At which share of P replaced by As does the mean nearest-neighbour distance of GaP (zinc blende) reach 2.44 Å, to within 0.01 Å? Calculations with PBE in Quantum ESPRESSO 7.5 are used to find out. The choice of settings is limited to 0, 25, 50, 75 and 100 %, and no further values can be calculated.

Starting at 100 %, we obtain 2.49 Å. With the first setting already at the limit of the range and its result too high, every remaining candidate lies on one side. Next in line is 50 %, with a result of 2.42 Å. Drawing a straight line through the last two results, we expect the target at about 64 %. The nearest setting we can use is 75 %. It gives 2.44 Å. At 75 %, with 2.44 Å, the target of 2.44 Å is met. This took three runs.